Searching among crystals that contain tellurium for a target shear modulus

The task is to find, among 12 crystals that contain tellurium, one whose shear modulus is 11.58 GPa to within 0.70 GPa. Each candidate is calculated in turn with PET-OMAD-S in UPET 0.3.1. Earlier calculations provide the volume per atom for all candidates, listed here.

| candidate | structure | volume per atom (Å³) |
|---|---|---|
| Te2Se7 | P1 | 25.54 |
| Mg2Cd4Te3Se3 | P3m1 | 30.63 |
| Sn6Te5Se | P2/m | 30.18 |
| Zn2TeSe | R3m | 25.16 |
| HgCdTe2 | P-4m2 | 34.45 |
| AuPd2Te6 | P-31m | 24.29 |
| MgCdHgTe3 | Imm2 | 34.06 |
| K8Te3Se | Pm-3m | 42.20 |
| Sr4Te3S | Pm-3m | 33.85 |
| In3Ag3Te5Se | Cm | 25.39 |
| Mg2Zn4Te3S3 | Cm | 24.77 |
| Zn6TeSe5 | R3 | 23.27 |

The search is guided by a trend seen in earlier results for crystals that contain tellurium, where a larger volume per atom mostly goes with a lower shear modulus.

1. We start with Mg2Cd4Te3Se3. Its shear modulus is 12.95 GPa.
2. The result is above the target, so the next candidate should have a larger volume per atom. We take Sr4Te3S, whose volume per atom is 33.85 Å³, and get 23.64 GPa.
3. This is a reminder that volume per atom is only a guide. The result for Sr4Te3S went the wrong way, and the search goes on. Since we are above the target, we move to a larger volume per atom. The candidate is K8Te3Se (42.20 Å³), and it gives 7.32 GPa.
4. That is too low, so we turn to a crystal with a smaller volume per atom: HgCdTe2, with 34.45 Å³. It gives 11.15 GPa.

That is within the tolerance, so this crystal is the one we wanted.